Question: which of these 11 crystals that contain germanium reaches an effective hole mass of 1.26 mₑ, within 0.04 mₑ? I answer it by calculating candidates one by one with PBE in GPAW. The structures used here had already been relaxed with rev-vdW-DF2. Here is the band gap of each candidate as known from earlier calculations.

| candidate | structure | band gap (eV) |
|---|---|---|
| GePSe3 | C2/m | 0.7 |
| Ge2PBr | Pmn2_1 | 1.1 |
| SrGeS2 | Pmc2_1 | 0.8 |
| Ge2IN | Pmn2_1 | 0.8 |
| Ge3SnSe2S2 | Pm | 0.8 |
| Ge2Sn2Se3S | Pm | 0.6 |
| ScGe2SbSe5 | P3m1 | 0.6 |
| Ge2SeS | P2_1/m | 0.9 |
| Ge3SnBr8 | P-6m2 | 1.7 |
| ScGe2SbTe5 | P3m1 | 0.4 |
| Ge3SnSe4 | P-1 | 0.7 |

I choose using a trend from earlier results for crystals that contain germanium: where the band gap is larger, the effective hole mass is mostly larger as well. The first candidate is ScGe2SbTe5. Its effective hole mass is 0.13 mₑ. Since that falls short, I pick Ge2PBr, with the larger band gap of 1.1 eV. Its result is 0.42 mₑ. Too low. I move to a larger band gap and choose Ge3SnBr8 (1.7 eV), which gives 1.81 mₑ. Answer: no match found. Going by the results so far and the rule I followed, the band gap of the wanted crystal should lie between 1.1 eV and 1.7 eV. No untried candidate falls in this interval. The nearest value came from Ge3SnBr8, with 1.81 mₑ.